**Finding the biaxial strain in its plane that gives HgPbSe2 (single layer) the wanted band gap**

Calculations with GPAW at the GLLB-SC level are employed to determine the biaxial strain in its plane at which the band gap of HgPbSe2 (single layer) equals 0.557 eV within 0.020 eV. Before these calculations, all structures were relaxed using r2SCAN. Because runs can be performed only at -1.5, -0.75, 0, +0.75 and +1.5 %, the discussion that follows is confined to these settings.

A calculation at 0 % provides the starting value of 0.879 eV. The result exceeds the target, but one run alone does not reveal which way to move, so a further calculation at -1.5 % follows and gives 1.043 eV. Reversing direction after a step the wrong way, the search continues at +0.75 % and obtains 0.784 eV. Moving in the right direction without yet reaching the target, the search proceeds to +1.5 %, where the result is 0.548 eV. Since this meets the target of 0.557 eV within the tolerance, the search ended here, having required four runs in all. Exactly 0.557 eV would, by interpolation between the runs, be attained near +1.471 %.